Finding the strain along [0001] under uniaxial stress that gives Ga5As2P3 (R3m) the wanted mean nearest-neighbour distance

The question was at which strain along [0001] under uniaxial stress the mean nearest-neighbour distance of Ga5As2P3 (R3m) reached 2.380 Å, within 0.001 Å. I answered it with calculations using PBEsol in VASP. The set of settings open to calculation was -1, -0.5, 0, +0.5 and +1 %, and nothing else.

The starting point was 0 %, and the run there gave 2.376 Å. The result so far was too low, and stretching a crystal usually moves its atoms apart. That pointed to +0.5 % as the next setting, which gave 2.380 Å. That matched the target of 2.380 Å within the tolerance, so I stopped.